## GeO2 (rutile): finding the right thickness of a film with (100) faces for a target electron affinity

We want the electron affinity of GeO2 (rutile) at 6.34 eV, within 0.02 eV, and need the thickness of a film with (100) faces that gets us there. Method: WC, program: Quantum ESPRESSO 7.5. The crystal structures were relaxed beforehand with PBE. The available settings are limited to 4.5, 6.7, 8.9 and 11.2 Å, and the answer must be sought among these.

First run at 4.5 Å: 6.16 eV. Since the first run already used an extreme setting and its value was too low, the search can only move one way. 8.9 Å is next and gives 6.50 eV.

The results at 4.5 Å and 8.9 Å fall on either side of the target, so we picked 6.7 Å in between: 6.34 eV. Close enough to 6.34 eV, so we're done.